Locating a target ionisation energy among films that contain rubidium

The question is which of 11 films that contain rubidium has an ionisation energy of 7.1 eV, within 0.2 eV. The ionisation energy is calculated with HSE06@PBE in GPAW, one candidate at a time. Before these calculations, the structures were relaxed with r2SCAN. Earlier calculations supply the band gap of the candidates, which the table below collects.

```
candidate       crystal structure                     film  band gap (eV)
RbF(001)                rock salt                   11.5 Å          6.789
Rb2SnBr6(111)               Fm-3m                   18.4 Å          2.466
CsRbO2(100)                  Imm2                   10.5 Å          2.354
Rb2PtC2(11-20)              P-3m1                    5.5 Å          1.222
Rb2PdC2(11-20)              P-3m1                    5.3 Å          1.565
CsRb2I3(001)                    –  12 Å, Rb at the surface          4.575
RbKS3(100)                 Cmc2_1                    7.4 Å          2.698
RbCl(001)               rock salt                   13.4 Å          6.014
RbAsF6(11-20)                 R-3                    3.8 Å          8.326
Rb2TeCl6(111)               Fm-3m                   18.3 Å          3.394
Rb2S(111)            antifluorite                   18.1 Å          2.677
```

In films that contain rubidium, as earlier results show, the ionisation energy mostly rises with the band gap, being higher where the band gap is larger, and the choice follows this. First, Rb2PdC2(11-20) is calculated, giving 2.2 eV. Since the result is too low, RbCl(001) is taken next, with its larger band gap of 6.014 eV. It gives 7.0 eV. With this value inside the tolerance, the search is complete after two runs.